**Thickness of a film with (001) faces and the mean nearest-neighbour distance of Tc (fcc)**

Calculations with PBE in Quantum ESPRESSO are used to determine the thickness of a film with (001) faces at which Tc (fcc) has a mean nearest-neighbour distance of 2.64 Å, within 0.01 Å. Runs can be carried out at 3.9, 7.7, 11.6 and 15.5 Å, and at no other settings.

Starting at 11.6 Å, the calculation returns 2.66 Å. With the result above the target and no direction yet known, a second run at 15.5 Å is needed. It gives 2.68 Å. Because the last change led away from the target, the next setting, 7.7 Å, lies on the other side. It gives 2.64 Å. Since the target of 2.64 Å is met within the tolerance, the search stops here.